### Candidates from crystals that contain selenium for a given mean nearest-neighbour distance

Using MACE with MACE-MPA-0, candidates among 8 crystals that contain selenium are calculated one by one until one has a mean nearest-neighbour distance of 2.67 Å, within 0.02 Å.

Known mean atomic masses of the candidates:

| candidate | structure | mean atomic mass (u) |
|---|---|---|
| Cd4SeS3 | Pm-3m | 78.1 |
| MgSeO | R3m | 39.8 |
| Mg2Pb4SeS5 | P3m1 | 93.1 |
| Sn4Te2SeS5 | Cm | 80.8 |
| BeSe | wurtzite | 44.0 |
| Ga2Se3 | C2/m | 75.3 |
| ZnPb6Se7 | R-3m | 133.0 |
| Zn2SeS | Cm | 60.4 |

Guide for the choice: in earlier results for crystals that contain selenium, mean atomic mass and mean nearest-neighbour distance mostly rise together.

First candidate: Ga2Se3, with a mean nearest-neighbour distance of 2.47 Å. The result is below target. Next comes Mg2Pb4SeS5, whose mean atomic mass is higher at 93.1 u, and it gives 2.67 Å. It meets the target of 2.67 Å. This is the crystal sought.